The task is to find, among 12 crystals that contain tellurium, one whose band gap is 1.1 eV to within 0.1 eV. Each candidate is calculated separately with HSE06 in the unnamed plane-wave code. The crystal structures were relaxed beforehand with r2SCAN.

We already know the mean atomic mass of each candidate. The values are these:

```
candidate    structure  mean atomic mass (u)
TeSeO6             R-3                 37.82
LiGaTe2           P3m1                 82.97
Mg5ZnTe6         P-31m                 79.38
ZrTe         NiAs type                109.41
MgCd4Te3Se2        R3m                101.47
Mg2BeCd2Te5        R3m                 92.04
Li2YSbTeSe3         Pm                 73.63
GeSnTe2           C2/m                111.63
GaAgTe2           P3m1                108.20
Zn6Te5Se          C2/m                 92.44
MgTe          P4_2/mnm                 75.95
ZnAg2GeTe4         I-4                108.02
```

In crystals that contain tellurium, as earlier results show, the band gap is mostly smaller where the mean atomic mass is higher. This points to which candidate to take.

For the first candidate, MgTe, the calculation gives 3.3 eV. Since the value is too high, we choose GeSnTe2, whose mean atomic mass is higher, at 111.63 u. Its result is 0.4 eV. From a straight line through the two latest results, we expect the target near a mean atomic mass of 103.02 u. The nearest remaining candidate is MgCd4Te3Se2, with 101.47 u, which gives 1.1 eV. No further crystals need to be checked, since this one is within the tolerance of the target.